# Finding the strain along [100] under uniaxial stress that gives Mo4Se7S (Pm) a target band gap

For Mo4Se7S (Pm), the band gap should come to 0.80 eV, within 0.01 eV. Calculations with rVV10 in the unnamed plane-wave code determine the strain along [100] under uniaxial stress needed. Calculations are available only at the following settings: -2, -1, 0, +1 and +2 %.

The first run, at 0 %, gives 0.76 eV. The value is below the target, but the direction is not yet known, so we try -1 %. This gives 0.78 eV. The linear estimate from the last two runs is about -2.0 %. We take -2 %, the nearest setting available, and obtain 0.80 eV. Here the result meets the tolerance, and the search ends.